# Searching among crystals of space group Pm for a particular volume per atom

Which of 12 crystals of space group Pm has a volume per atom of 16.39 Å³, within 0.50 Å³? I calculated the volume per atom with PBE in Quantum ESPRESSO, one candidate at a time. The mean atomic mass is already known for all candidates, as listed here:

```
candidate     mean atomic mass (u)
La2LuYO6                      63.8
GeSn3C2                       75.5
Fe2Se3S                       63.4
Nb3VB4                        46.6
WSnO5                         54.6
Cd2Hg6Te6SeS                 144.1
AlGa2InAs4                    72.6
ScNbNi2                       63.8
NiAg5Sn2                     104.4
HfSi4GeN8                     34.0
SiGeSn2C2N8                   33.9
Zr4Ti3TaSi8                   57.1
```

Earlier results for crystals of space group Pm show that those with a higher mean atomic mass mostly have a larger volume per atom, and I used this to guide my choice.

The search opens with NiAg5Sn2, whose volume per atom turns out to be 18.11 Å³.

The result is above the target, so I picked GeSn3C2, whose mean atomic mass is lower at 75.5 u. It gives 20.38 Å³.

With GeSn3C2, the value went the wrong way despite the rule of thumb. Clearly the mean atomic mass is not the whole story, and the search continues. Since the value is too high, I chose Zr4Ti3TaSi8, with a mean atomic mass of 57.1 u, which is lower. The result is 16.37 Å³.

This crystal fits the target of 16.39 Å³, and I stopped there after three runs.